Among 13 crystals of three elements, we search for one with a minimum direct gap of 7.7 eV, within 0.2 eV. Candidates are calculated one at a time with r2SCANh in the unnamed code. The underlying structures come from a prior relaxation with PBE. Each candidate's mean atomic mass is already available, as listed below.

| candidate | structure | mean atomic mass (u) |
|---|---|---|
| Cd4SeS3 | P3m1 | 78.1 |
| ZrTi3O8 | C222 | 30.2 |
| YScN2 | C2 | 40.5 |
| GaPO4 | P3_121 | 27.4 |
| Zn4SeS3 | P3m1 | 54.6 |
| CsNaTe | P4/nmm | 94.5 |
| MgSiO3 | R-3 | 20.1 |
| Sr3SiSe | P3m1 | 74.0 |
| TaAlO4 | Cmc2_1 | 45.3 |
| NaAgTe | P4/nmm | 86.2 |
| GaInAs2 | R3m | 83.6 |
| GaAlSb2 | Cm | 85.1 |
| ScAlN2 | R-3m | 25.0 |

The choice is guided by earlier results for crystals of three elements: where the mean atomic mass is higher, the minimum direct gap is mostly smaller.

The minimum direct gap of Sr3SiSe, the first candidate, comes out as 1.3 eV. The result is too low. Next is MgSiO3, whose mean atomic mass is lower (20.1 u), giving 7.7 eV. With the target of 7.7 eV met within tolerance, this crystal ends the search. In total, two runs were made.